This section searches 8 crystals of space group Fmm2 for a minimum direct gap of 2.87 eV within 0.09 eV. Each candidate is calculated in turn with HSE06@PBE in GPAW 26.7.0. The crystal structures come from an earlier relaxation with rev-vdW-DF2. The mean atomic mass of each candidate is already known and appears in the following table.

| candidate | mean atomic mass (u) |
|---|---|
| Sr2Pb2SO3 | 84 |
| B8SbN7 | 19 |
| Al2B3N5 | 16 |
| In2B3N5 | 33 |
| GaN | 42 |
| BN | 12 |
| B8AsN7 | 16 |
| B8PN7 | 13 |

The choice follows a trend from earlier results for crystals of space group Fmm2: where the mean atomic mass is higher, the minimum direct gap is mostly smaller.

1. The search starts at In2B3N5, whose minimum direct gap is 3.70 eV.
2. This is too high, so we turn to a crystal with a higher mean atomic mass: GaN, with 42 u, which gives 2.87 eV.

We reach the target with GaN, at 2.87 eV, after two runs.